How the pressure is chosen to give Mn (Fmmm) a wanted density

At which pressure does the density of Mn (Fmmm) come to 8.1 g/cm³, within 0.1 g/cm³? This is found out here by a series of calculations with PBE, carried out in VASP 6.6.1. It should be kept in mind that runs are possible at 0, 5, 10, 15 and 20 GPa and at no other settings.

At 20 GPa, the first run gives 8.9 g/cm³.

So far the result is too high. It is known that pressure raises the density. Accordingly, 10 GPa is tried next, and 8.5 g/cm³ is obtained.

If a straight line is drawn through the last two results, the target is reached at about 0.0 GPa. The run is made at the nearest available setting, 0 GPa, and gives 8.1 g/cm³.

The difference from the target, 8.1 g/cm³, is now within the tolerance, so the search can be ended.